Which of 11 crystals that contain manganese reaches a Fermi velocity of 5.25 ×10⁵ m/s within 0.10 ×10⁵ m/s? We answer this by calculating each candidate in turn with PBEsol in Elk 10.4.9. The table lists the mean atomic mass of each candidate, which is already known.

```
candidate  structure  mean atomic mass (u)
MnAu2         I4/mmm                 149.6
MnGa          P4/mmm                  62.3
MnAu       CsCl type                 126.0
MnNi       CsCl type                  56.8
V2MnRu        P4/mmm                  64.5
MnZn       CsCl type                  60.2
V2MnNi        P4/mmm                  53.9
MnGaPt2      Heusler                 128.7
MnAl       CsCl type                  41.0
MnCo2Si      Heusler                  50.2
VMn        CsCl type                  52.9
```

The choice follows a trend in earlier results for crystals that contain manganese: a higher mean atomic mass usually comes with a higher Fermi velocity.

1. The first candidate is V2MnNi, and its Fermi velocity comes out as 2.35 ×10⁵ m/s.
2. Since the value lies below the target, we choose a higher mean atomic mass and calculate MnAu (126.0 u), which gives 6.09 ×10⁵ m/s.
3. Too high. The next candidate, MnGa, has a lower mean atomic mass (62.3 u) and yields 5.21 ×10⁵ m/s.

With this result the search finds its crystal and stops after three runs.